### Matching a required formation energy within crystals that contain rubidium

The formation energy of 10 crystals that contain rubidium is calculated one candidate at a time, with PBEsol in GPAW 26.7.0, until one reaches −1.479 eV/atom within 0.060 eV/atom. The candidates and their known mean atomic mass are as follows.

| candidate | mean atomic mass (u) |
|---|---|
| Rb2CdSeSO6 (R-3m) | 44.58 |
| RbGeBr3 (cubic perovskite) | 79.56 |
| CsRbCd8As6 (P2/m) | 97.95 |
| Rb2Zr2Au2PN3 (Fmm2) | 82.03 |
| RbKZn2F6 (Fm-3m) | 36.93 |
| RbNiCl3 (P6_3/mmc) | 50.10 |
| Rb2K3Cl5 (C2/m) | 46.55 |
| RbCl (CsCl type) | 60.46 |
| CsRbSiI5Br (Imm2) | 106.76 |
| RbZn2AsSe (I-4m2) | 74.02 |

For crystals that contain rubidium, earlier results link a higher mean atomic mass to a higher formation energy in most cases. The choice follows this rule.

RbKZn2F6 is calculated first and gives −2.541 eV/atom. The value lies below the target, so RbZn2AsSe is chosen for its higher mean atomic mass, 74.02 u. It yields −0.380 eV/atom. Following a linear estimate, the target should lie at a mean atomic mass of about 55.16 u. No remaining crystal is closer to this than RbNiCl3, at 50.10 u. Its result is −1.238 eV/atom. Drawing a straight line through the two most recent results points to a mean atomic mass of roughly 43.38 u. Among the candidates left, Rb2CdSeSO6 lies closest, at 44.58 u, and its calculation returned −1.444 eV/atom. That is close enough to the target, and this crystal is the one looked for.